**Minimum direct gap across crystals of space group Cm: a targeted search**

Aim: to find which of 12 crystals of space group Cm has a minimum direct gap of 2.82 eV, within 0.10 eV. The minimum direct gap is calculated with PBE in SIESTA, one candidate at a time. Before these calculations, all structures were relaxed with r2SCAN. Known mean atomic mass of the candidates:

```
candidate,mean atomic mass (u)
Sc2AlGaO6,28.26
SiGe11,68.92
Si2GeC5,23.61
AlBN2,16.45
Cd2HgSeS2,94.75
La3LuO6,68.77
Ga5In2As7,78.76
Y3Sc2AlN6,38.97
Al4GaSb4As,73.96
AlGa3In2As6,76.28
La3AlO6,53.97
Hf2Sn2SeS7,74.82
```

Among crystals of space group Cm, earlier calculations indicate that a higher mean atomic mass usually goes with a smaller minimum direct gap, and the search is guided accordingly. The calculation of Si2GeC5, as first candidate, yields 1.80 eV. Too low. Moving to a lower mean atomic mass, the search takes AlBN2, whose mean atomic mass is 16.45 u, and obtains 2.77 eV. This crystal meets the target of 2.82 eV, which concludes the search after two runs.